**Which of the crystals that contain barium has the wanted mean nearest-neighbour distance?**

Out of 10 crystals that contain barium, we wanted the one whose mean nearest-neighbour distance is 2.145 Å, give or take 0.050 Å. Each candidate was calculated in turn with PBE+D3, using CP2K. The mean atomic mass of every candidate was known beforehand. Here it is:

```
candidate             mean atomic mass (u)
BaSe2 (C2/c)                            98
BaAl4 (I4/mmm)                          49
BaSr3F8 (C2/m)                          46
BaICl (half-Heusler)                   100
Ba2Ga2HgO6 (R-3m)                       65
BaSi6 (Cmcm)                            44
BaSr3Hg2Bi4 (Cm)                       164
Ba2In2HgO6 (R-3m)                       73
Ba2Ag2BiP (P-6m2)                      122
Ba2Al2HgO6 (R-3m)                       57
```

For crystals that contain barium, earlier results suggest a trend: the mean atomic mass and the mean nearest-neighbour distance tend to rise together, so those with a higher mean atomic mass mostly have a larger mean nearest-neighbour distance. This guides which one to pick. The first candidate is Ba2Ga2HgO6, and its mean nearest-neighbour distance comes out at 2.029 Å. The result is below the target. I therefore moved to a crystal with a higher mean atomic mass, namely Ba2In2HgO6 (73 u), which gives 2.165 Å. That is close enough to 2.145 Å, so the search stops with this crystal.